This section seeks the pressure that brings the minimum optical phonon frequency of KI (NiAs type) to 52.4 cm⁻¹ within 0.9 cm⁻¹, using a series of PBE calculations in VASP 6.6.1. The set of settings at which calculations were possible is limited to 0, 1, 2 and 3 GPa.

The starting point is 2 GPa, for which the calculation returns 58.5 cm⁻¹. The value lies above the target. To establish the direction in which to proceed, a second run is made at 3 GPa, with the result 63.1 cm⁻¹. The last two results, joined by a straight line, indicate a setting of about 0.7 GPa. The next run uses the closest available value, 1 GPa, and gives 52.1 cm⁻¹. This value meets the target of 52.4 cm⁻¹ within the tolerance, so no further runs are required.